The task is to find the share of N replaced by P at which YN (rock salt) has a mean nearest-neighbour distance of 2.8413 Å, within 0.0200 Å, using PBE in VASP 6.6.1. Calculations are available only at 0, 25, 50, 75 and 100 %.

The first result, at 50 %, is 2.6610 Å. Too low, but a single run gives no direction. A second run at 0 % gives 2.4523 Å. A straight line through the last two runs reaches the target at about 93 %. The nearest available setting, 100 %, gives 2.8331 Å. That lies close enough to the target of 2.8413 Å, and the search stops here.

For reference, the runs are listed below in the order they were made.

| share replaced (%) | mean nearest-neighbour distance (Å) |
|---|---|
| 50 | 2.6610 |
| 0 | 2.4523 |
| 100 | 2.8331 |